**Worked example: choosing among crystals that contain selenium by minimum direct gap**

In this exercise we search among 15 crystals that contain selenium for one whose minimum direct gap is 0.823 eV within 0.080 eV. Each candidate is calculated in turn with r2SCAN+D3(BJ) in VASP.

We begin with the mean atomic mass, already known for each candidate and collected in the table.

```
candidate,mean atomic mass (u)
ZrHf2TiSe8 (P2),93.99
HSe (P4_12_12),39.99
Al2SeS (P-3m1),41.25
In2Se3 (P-3m1),93.31
Zr4Se7S (Pm),79.15
GeAsSe (Pnna),75.51
WMoTeSe3 (C2/m),107.38
HfSn2SeS5 (P3m1),72.80
HfSeS (R3m),96.51
Sn4Se7S (Pm),88.31
In2Se3 (Pnma),93.31
PtSn2Se5S (Cm),95.49
Ga2SeS (P-3m1),62.62
ScAlSe3 (P3m1),61.77
Bi6Te7Se2 (C2/m),153.67
```

For crystals that contain selenium, earlier results indicate that mean atomic mass and minimum direct gap mostly run against each other. A higher mean atomic mass tends to mean a smaller value of minimum direct gap, and we let this steer the search.

First we calculate HfSn2SeS5 and obtain a minimum direct gap of 1.605 eV.

This is too high, so we turn to a crystal with a higher mean atomic mass: WMoTeSe3, whose mean atomic mass is 107.38 u. It gives 1.234 eV.

From a linear estimate through the last two results, the target should lie at a mean atomic mass near 145.69 u. Of the candidates still open, Bi6Te7Se2 at 153.67 u is nearest. It gives 0.751 eV.

This is the crystal we were looking for, and it took three runs to find it.